Which of 16 single layers has an in-plane Young's modulus of 124.03 N/m, within 4.00 N/m? To find out, we calculate the in-plane Young's modulus of one candidate after another with PBE in SIESTA.

Earlier calculations provide the mean nearest-neighbour distance for every candidate, as summarised below.

| candidate | mean nearest-neighbour distance (Å) |
|---|---|
| Hf2BrN2Cl | 2.363 |
| MgZnCl4 | 2.518 |
| PbBr2 | 3.093 |
| MnI2 | 2.930 |
| CaZnCl4 | 2.564 |
| PtS2 | 2.416 |
| NbSe2 | 2.634 |
| GaTe | 2.605 |
| YCl3 | 2.656 |
| PbBi2Te4 | 3.175 |
| InI | 3.264 |
| Y2Te3 | 3.038 |
| MoSe2 | 2.569 |
| GaS | 2.377 |
| Bi2TeSe2 | 2.991 |
| GaSe | 2.499 |

For single layers, previous results indicate that the in-plane Young's modulus is mostly lower where the mean nearest-neighbour distance is larger. This trend is used to choose candidates.

1. For PbBr2, the first crystal calculated, the result is 13.84 N/m.
2. This is too low, so a crystal with a smaller mean nearest-neighbour distance is next: Hf2BrN2Cl, whose mean nearest-neighbour distance is 2.363 Å. It gives 125.23 N/m.

It matches the target of 124.03 N/m within the tolerance, and the search stops after two runs.